Transverse speed of sound screening across crystals of three elements

Calculations with PET-MAD-S 1.6 in UPET, done one candidate at a time, were used to find which of 10 crystals of three elements has a transverse speed of sound of 4.264 km/s, within 0.070 km/s.

The volume per atom of each candidate is known from earlier calculations:

```json
[
  {"candidate": "AlCu2Pt", "structure": "P-3m1", "volume per atom (Å³)": 13.465},
  {"candidate": "AlPtMo6", "structure": "Pm-3", "volume per atom (Å³)": 15.309},
  {"candidate": "Zr2HfN3", "structure": "P2_1/m", "volume per atom (Å³)": 11.995},
  {"candidate": "Ga5InP6", "structure": "P3m1", "volume per atom (Å³)": 21.112},
  {"candidate": "VWB4", "structure": "Pmma", "volume per atom (Å³)": 8.246},
  {"candidate": "MgSiAs2", "structure": "Pna2_1", "volume per atom (Å³)": 23.575},
  {"candidate": "LiSn2As2", "structure": "R-3m", "volume per atom (Å³)": 23.542},
  {"candidate": "Al2CuAu", "structure": "P3m1", "volume per atom (Å³)": 15.225},
  {"candidate": "AlGa3P4", "structure": "P-4m2", "volume per atom (Å³)": 20.304},
  {"candidate": "HfTaAl4", "structure": "F-43m", "volume per atom (Å³)": 16.149}
]
```

Previous results for crystals of three elements say that a larger volume per atom mostly means a lower transverse speed of sound, at least within this group. The search relies on that. First candidate: LiSn2As2, with a transverse speed of sound of 1.838 km/s. The result is too low. VWB4, whose volume per atom is 8.246 Å³ and so smaller, gives 4.235 km/s. This crystal meets the target within the tolerance. Total: two runs.